**Which of the films that contain carbon has the wanted work function**

Which of 11 films that contain carbon has a work function of 4.7 eV, within 0.1 eV? We calculate the work function for one candidate at a time, using PBEsol in GPAW 26.7.0. For each candidate, the mean nearest-neighbour distance is already known from earlier calculations. The table shows these values.

```
candidate          crystal structure    film  mean nearest-neighbour distance (Å)
GeSiC2(11-20)                    R3m   7.9 Å                                 1.70
SnC(001)                        Pnnm   5.3 Å                                 1.80
ZrHf2C3(001)                    Immm   4.9 Å                                 2.26
HfC(11-20)                    P6_3mc   3.8 Å                                 2.14
ZrTa2C3(001)                  I4/mmm  20.3 Å                                 2.20
SiGeC(11-20)                    P3m1   6.6 Å                                 1.96
Ta2NbC3(001)                    Immm   9.4 Å                                 2.16
KAgMo2C2(11-20)                P-6m2   9.3 Å                                 2.20
WMoC(001)                     P2_1/c   6.0 Å                                 2.06
Mo6C5(110)                      C2/m   4.4 Å                                 2.02
Si4Ge2SnC3(11-20)               P3m1   5.2 Å                                 1.98
```

Among films that contain carbon, a larger mean nearest-neighbour distance mostly goes with a smaller work function. This is known from earlier results. It guided my choice. For KAgMo2C2(11-20), the first candidate, we get 2.7 eV. The value is too low, so the next crystal needs a smaller mean nearest-neighbour distance. We try GeSiC2(11-20) (1.70 Å) and get 4.7 eV. It meets the target within the tolerance. The search needed two runs to find this crystal.